A chosen electron affinity sought among single layers

Among 15 single layers, one with an electron affinity of 4.038 eV within 0.100 eV is sought. WC calculations in SIESTA 5.4.2, one candidate at a time. Below are the band gaps of all candidates, as calculated earlier.

```json
[
  {"candidate": "GeBiSbTe4", "band gap (eV)": 0.893},
  {"candidate": "BiSbBr6", "band gap (eV)": 2.610},
  {"candidate": "HgPbBr4", "band gap (eV)": 2.303},
  {"candidate": "PtSnSe4", "band gap (eV)": 0.816},
  {"candidate": "PtS2", "band gap (eV)": 1.795},
  {"candidate": "SnO", "band gap (eV)": 2.965},
  {"candidate": "MnCl2", "band gap (eV)": 1.717},
  {"candidate": "MgO", "band gap (eV)": 3.410},
  {"candidate": "Zr2SnS6", "band gap (eV)": 0.538},
  {"candidate": "BiCl3", "band gap (eV)": 3.322},
  {"candidate": "GeSe", "band gap (eV)": 1.045},
  {"candidate": "BiBr3", "band gap (eV)": 2.971},
  {"candidate": "In2Se3", "band gap (eV)": 0.475},
  {"candidate": "BSb", "band gap (eV)": 0.420},
  {"candidate": "ZrTiSnS6", "band gap (eV)": 0.659}
]
```

For single layers, earlier results link a larger band gap mostly to a smaller electron affinity. The choice of candidates follows this. Candidate 1 is MnCl2, with an electron affinity of 4.437 eV. Above the target, so a larger band gap is tried next. PtS2, at 1.795 eV, gives 4.687 eV. For PtS2 the value went the wrong way, so band gap is not the only factor. Continuing. Since the result lies above the target, we turn to a crystal with a larger band gap, namely HgPbBr4 at 2.303 eV. It gives 4.531 eV. The value is above the target, so the next candidate has a larger band gap. This is BiSbBr6 (2.610 eV), which gives 4.020 eV. This crystal is the one looked for, and the search ends here.